**Tuning the mean nearest-neighbour distance of BiSbO4 (Cmmm) by biaxial strain in the (001) plane**

The aim is to determine at which biaxial strain in the (001) plane the mean nearest-neighbour distance of BiSbO4 (Cmmm) reaches 2.081 Å, within 0.001 Å. This is addressed with calculations at the MACE-MPA-0 level in MACE. Calculations are available only at -1.6, -0.8, 0, +0.8 and +1.6 %.

The first run, at 0 %, gives 2.070 Å. Because stretching a crystal usually moves its atoms apart, a value that is too low points to +1.6 % as the next setting. This run gives 2.082 Å. With this result inside the tolerance, the search is complete after two runs.